The aim is to find the strain along [001] under uniaxial stress at which the transverse strain of Sb2AsPO10 (C2) reaches 0.05 %, within 0.01 %. This is determined by a series of PET-OMAD-S calculations in UPET. Calculations are available only at the following settings: -1.5, -0.75, +0.75 and +1.5 %.

The initial setting is +0.75 %. This gives −0.05 %. The result up to this point is too low. Given that a crystal that is stretched in one direction usually shrinks across it, the setting −1.5 % is examined next. It gives 0.09 %. A straight line through the last two results reaches the target at about −0.86 %. The nearest available setting, −0.75 %, gives 0.05 %. With this result inside the tolerance, the search is complete after three runs.